### Selecting a crystal with a prescribed band gap from crystals that contain germanium

The search covers 10 crystals that contain germanium and seeks a band gap of 4.710 eV, within 0.200 eV. The band gap of each candidate is calculated separately with HSE03 in the unnamed code. Structural relaxation preceded these calculations and was performed with PBEsol. The candidates and their known mean atomic mass are listed in the table below.

| candidate | structure | mean atomic mass (u) |
|---|---|---|
| Mn3CdGe2 | P6/mmm | 70.4 |
| Ga2SiGeO7 | Cm | 32.0 |
| GaCo3Ge2 | P6/mmm | 65.3 |
| Ge3CO8 | C2 | 29.8 |
| GeSnPb2Se4 | P4/mmm | 115.2 |
| GaRh3Ge2 | P6/mmm | 87.3 |
| HfSiGe2O8 | Cmm2 | 40.0 |
| Si4GeSn | P-1 | 50.6 |
| Sr5CaGeSnO2 | Amm2 | 70.2 |
| GeO2 | P6_222 | 34.9 |

For crystals that contain germanium, earlier results indicate that the mean atomic mass and the band gap mostly move in opposite directions: a higher mean atomic mass tends to accompany a smaller value of band gap. The choice of candidates follows this.

The calculation for Sr5CaGeSnO2, taken first, yields 0.000 eV. Because the result is too low, Ge3CO8 is calculated next. Its mean atomic mass of 29.8 u is lower, and it yields 5.151 eV. A linear estimate from the last two results puts the target near a mean atomic mass of 33.3 u. The nearest remaining candidate is Ga2SiGeO7 (32.0 u), which yields 4.712 eV. This crystal matches the target 4.710 eV, so the search stops here after three runs.